The search asks which of 8 crystals that contain zinc has an effective electron mass of 0.211 mₑ, within 0.002 mₑ. The effective electron mass is calculated with r2SCAN+D4 in VASP 6.6.1, one candidate at a time. Values of the minimum direct gap for all candidates, taken from earlier calculations, appear in the following table.

| candidate | structure | minimum direct gap (eV) |
|---|---|---|
| Zn3CdTe2Se2 | Pm | 1.155 |
| MgZn3Se4 | P3m1 | 2.096 |
| ZnHgS2 | P-4m2 | 0.939 |
| Zn2BrN | P3m1 | 0.436 |
| Zn3Cd2TeSe4 | Imm2 | 1.059 |
| MgZn3Te4 | P3m1 | 1.897 |
| MgZn3S4 | P3m1 | 2.922 |
| Zn4CdSe2S3 | R3m | 1.816 |

Among crystals that contain zinc, earlier results indicate that a larger minimum direct gap mostly goes with a larger effective electron mass, so the search was steered by the minimum direct gap of each candidate.

The first candidate is MgZn3Se4, which gives 0.144 mₑ.

That result is too low, so the next candidate is a crystal with a larger minimum direct gap: MgZn3S4, whose minimum direct gap is 2.922 eV. It gives 0.211 mₑ.

That result matches the target of 0.211 mₑ, so this crystal is the one that was sought.